Selection of a crystal by change in volume per atom from cadmium-doped crystals

One candidate at a time, PBEsol calculations in VASP 6.6.1 give the change in volume per atom of 12 cadmium-doped crystals, until one reaches 1.06 % within 0.10 %. The distance to the site's neighbours of each candidate is known from earlier calculations:

<table>
<tr><th>candidate</th><th>crystal structure</th><th>defect</th><th>mean distance to neighbours (Å)</th></tr>
<tr><td>Al3In</td><td>I4/mmm</td><td>Cd-doped, cell of 32 atoms</td><td>3.019</td></tr>
<tr><td>Li2AlGaO4</td><td>C2/m</td><td>Cd-doped, cell of 32 atoms</td><td>2.172</td></tr>
<tr><td>ZnGa2S4</td><td>I-4</td><td>Cd-doped, cell of 35 atoms</td><td>2.504</td></tr>
<tr><td>Al2SbAs</td><td>R3m</td><td>Cd-doped, cell of 28 atoms</td><td>2.689</td></tr>
<tr><td>Sc2TaNbO8</td><td>P2</td><td>Cd-doped, cell of 24 atoms</td><td>2.234</td></tr>
<tr><td>Al2GaInSb4</td><td>Amm2</td><td>Cd-doped, cell of 32 atoms</td><td>2.790</td></tr>
<tr><td>AlGa3P4</td><td>P-43m</td><td>Cd-doped, cell of 32 atoms</td><td>2.484</td></tr>
<tr><td>AgAu</td><td>R-3m</td><td>Cd-doped, cell of 32 atoms</td><td>2.895</td></tr>
<tr><td>Li3Sb</td><td>P6_3/mmc</td><td>Cd-doped, cell of 24 atoms</td><td>2.944</td></tr>
<tr><td>In7Pd3</td><td>Im-3m</td><td>Cd-doped, cell of 40 atoms</td><td>2.791</td></tr>
<tr><td>Cu2HgSnS4</td><td>I-42m</td><td>Cd-doped, cell of 32 atoms</td><td>2.529</td></tr>
<tr><td>AlBiO3</td><td>R3c</td><td>Cd-doped, cell of 40 atoms</td><td>2.223</td></tr>
</table>

For cadmium-doped crystals, earlier results show that a larger distance to the site's neighbours mostly goes with a smaller change in volume per atom, and the choice of candidates follows this. First, Cd-doped Al2SbAs is calculated: 0.62 %. The value is below the target. A candidate with a smaller distance to the site's neighbours, Cd-doped Cu2HgSnS4 at 2.529 Å, gives -0.11 %. The rule of thumb fails for Cd-doped Cu2HgSnS4, whose result moved away from the target. So the distance to the site's neighbours alone does not determine the outcome. The search continues. Since the value falls short of the target, Cd-doped Sc2TaNbO8 follows, with a smaller distance to the site's neighbours (2.234 Å) and a result of 2.45 %. A straight line through the last two results puts the target at a distance to the site's neighbours of about 2.394 Å. Of those left, Cd-doped AlGa3P4 comes nearest (2.484 Å) and gives 1.06 %. The result meets the target of 1.06 % within tolerance, and the search ends with this crystal after four runs.